The task is to pick, from 13 crystals of three elements, one with a mean nearest-neighbour distance of 2.738 Å, allowing 0.040 Å either way. The mean nearest-neighbour distance of each candidate is calculated with revPBE in SIESTA, one at a time.

For each candidate we already know the mean atomic mass, as the following table shows.

| candidate | structure | mean atomic mass (u) |
|---|---|---|
| WMo7N8 | Cm | 60 |
| BaIr2P2 | I4/mmm | 117 |
| AlGa5Bi6 | Cm | 136 |
| NiRu3Si4 | Pm | 59 |
| GaAlP2 | P-4m2 | 40 |
| GaInN2 | P3m1 | 53 |
| Ni2AuBi | Heusler | 131 |
| Cu3AgCl4 | P-43m | 55 |
| Ti3NiSi8 | Cmmm | 36 |
| VInO4 | Cmcm | 38 |
| HfMoO5 | I4mm | 51 |
| ZrTi3N4 | Cmmm | 36 |
| TaGaO4 | Cmc2_1 | 52 |

Our choice was guided by earlier results for crystals of three elements, which show that those with a higher mean atomic mass mostly also have a larger mean nearest-neighbour distance. We begin the search with Cu3AgCl4 and obtain a mean nearest-neighbour distance of 2.427 Å. Since we are below the target, we look for a higher mean atomic mass. For BaIr2P2 it is 117 u, and the result is 2.596 Å. That lies below the target, so we move to Ni2AuBi, which has a higher mean atomic mass of 131 u. The calculation gives 2.758 Å. This crystal is therefore the one we set out to find, with 2.738 Å as the target, and no further candidates needed checking.